**Finding the share of S replaced by Se at which Cd4TeS3 (Pmm2) has a given density**

We want the density of Cd4TeS3 (Pmm2) to be 5.253 g/cm³, within 0.020 g/cm³. The question is which share of S replaced by Se gives this. Calculations with PBE in VASP answer it. A calculation is possible at 0, 33.3, 66.7 and 100 %, but at no other setting.

We start at 100 %. The result is 5.394 g/cm³. Step 2. The value from the first run is too high. That run used an end setting, so all remaining settings lie on one side of it. We take 66.7 % next. The result is 5.259 g/cm³. That is within the tolerance, and no further run is needed.